**Search over share of Ge replaced by C for a target volume per atom in SiGe (zinc blende)**

The question was at which share of Ge replaced by C the volume per atom of SiGe (zinc blende) reaches 21.29 Å³, within 0.60 Å³. We answered it with MACE-MPA-0 calculations in MACE. Only the settings 0, 25, 50, 75 and 100 % were available for the runs.

Starting at 100 %, we obtained 10.55 Å³. After the first run at the end of the range gave too low a value, the only settings left were on one side of it. We ran 75 % next. The result was 12.81 Å³. The step had been in the right direction but too small. A run further on, at 50 %, gave 14.86 Å³. Still short of the target, though moving the right way. We went on to 0 %, which gave 21.70 Å³. The value was within the tolerance, so we stopped after four runs. Interpolating between the runs put the exact value of 21.29 Å³ at about 3.0 %.